To find the biaxial strain in the (001) plane that brings the density of Nb (bcc) to 9.067 g/cm³ (within 0.010 g/cm³), I ran a series of LDA calculations in SIESTA. Runs are only possible at -1.5, -0.75, 0, +0.75 and +1.5 %, so I'll stick to those.

My first run was at 0 %, which gives 8.944 g/cm³. So far the value is too low. We know that stretching a crystal usually lowers its density, so the next setting I tried was -0.75 %. It gave 9.000 g/cm³.

Linearly, the last two runs point to about -1.65 %. I used -1.5 %, the nearest available setting, which comes out at 9.062 g/cm³. That is within the tolerance, so I stopped there.